Here we search among 10 crystals of space group Cmc2_1 for a minimum direct gap of 1.931 eV. A result within 0.200 eV counts as a match. We calculate the candidates one after another with HSEsol in VASP. The crystal structures used here were relaxed beforehand with a different method, PBEsol.

For each candidate, the mean atomic mass is already available. The table below lists it.

| candidate | mean atomic mass (u) |
|---|---|
| Sc2AlN3 | 26 |
| Ag5BiS4 | 88 |
| AlB2N3 | 15 |
| Ag5AsS4 | 74 |
| Si2N2O | 20 |
| Ag5PS4 | 70 |
| GaB2As3 | 53 |
| Ag5SbS4 | 79 |
| AlGa2N3 | 35 |
| Ge2N2O | 38 |

When we choose among the candidates, a pattern from earlier results helps. In crystals of space group Cmc2_1, those with a higher mean atomic mass mostly have a smaller minimum direct gap. We begin the search with Ag5BiS4. The result is 1.069 eV. Too low, so next comes Ag5SbS4 with a lower mean atomic mass of 79 u, giving 1.326 eV. A straight line through the last two results puts the target at a mean atomic mass of about 58 u. Of the candidates left, GaB2As3 comes nearest, with 53 u, and it gives 1.996 eV. That is within the tolerance, which means we have found the crystal we wanted.